Among 10 crystals that contain oxygen, which one has a band gap close to 5.25 eV? We accept anything within 0.10 eV. Each run is an HSE06 calculation in the unnamed code. The atoms were not relaxed in these runs. That step had been done before, with PBEsol.

The mean atomic mass is available for all candidates. Here are the values:

```
candidate   structure  mean atomic mass (u)
Hf2TiGeO8        Pmm2                  50.5
GaInO3            R32                  46.5
Y2MnCoO6        P-6m2                  38.8
GaCuO2         Pna2_1                  41.3
Mg5Zn3O8          R3m                  27.9
MgZn4Cd3O8         Cm                  46.9
LaScAl2O6       I-42m                  33.4
ScBiO3           Pnma                  60.4
Sc2O3           P-3m1                  27.6
KScTi2O6         Amm2                  27.6
```

Here is a rule of thumb for crystals that contain oxygen. When the mean atomic mass is higher, the band gap is mostly smaller. Earlier results support this, and we use it to choose. First up is GaCuO2, which gives 1.31 eV. Below target. We go to Sc2O3, with its lower mean atomic mass of 27.6 u, and get 5.22 eV. This meets 5.25 eV within the tolerance. So the search has found its crystal.